# Biaxial strain in the (100) plane and the volume per atom of Si8GeC7 (Pm)

For Si8GeC7 (Pm), the question is which biaxial strain in the (100) plane gives a volume per atom of 11.41 Å³ within 0.02 Å³. Each run is a PBEsol calculation in GPAW 26.7.0. Calculations are available only at -1, 0, +1 and +2 %.

Starting at -1 %, the run gives 11.25 Å³.

So far the value is too low. It is known that stretching a crystal usually gives it more volume. Accordingly +1 % is tried next and yields 11.56 Å³.

Drawing a straight line through the last two runs puts the target near 0.0 %. The closest available setting is 0 %, which gives 11.40 Å³.

This is within the tolerance of the target, and the search ends after three runs.